## Locating a crystal of required minimum direct gap among crystals of space group Pm

The task is to find, among 13 crystals of space group Pm, one with a minimum direct gap of 1.13 eV ± 0.10 eV. The candidates are calculated one after another with r2SCAN in VASP.

The following table gives the known mean atomic mass of every candidate.

```
candidate     mean atomic mass (u)
YScAlN3                         34
Ga4AsP3                         56
YAlIn2N4                        50
NaCuH2S2                        25
YScBN3                          31
Na2AsPH8O10                     15
Nb2VSbO10                       37
MgZnGa2In2O8                    42
Ga3In2Sb3N8                     57
Sc3InO6                         35
Zr2As3S12N                      45
Al5Ga3N8                        29
YScGaN3                         41
```

For crystals of space group Pm, earlier results suggest that a higher mean atomic mass usually comes with a smaller minimum direct gap, so the choice follows that trend.

First, Nb2VSbO10 is calculated, with a minimum direct gap of 1.44 eV.

The result is above the target. The next candidate should have a higher mean atomic mass, and YScGaN3 (mean atomic mass 41 u) gives 1.46 eV.

Against the rule of thumb, YScGaN3 lies further from the target than the previous candidate. Factors other than the mean atomic mass also play a part. The search continues. A candidate with a higher mean atomic mass should bring the value down. The next one is Zr2As3S12N, whose mean atomic mass is 45 u, and it gives 1.38 eV.

Joining the last two results by a straight line gives a mean atomic mass of about 57 u for the target. Among those left, Ga3In2Sb3N8 is closest, at 57 u, and it gives 1.07 eV.

With a result this close to 1.13 eV, this crystal is the one looked for, and the search is complete.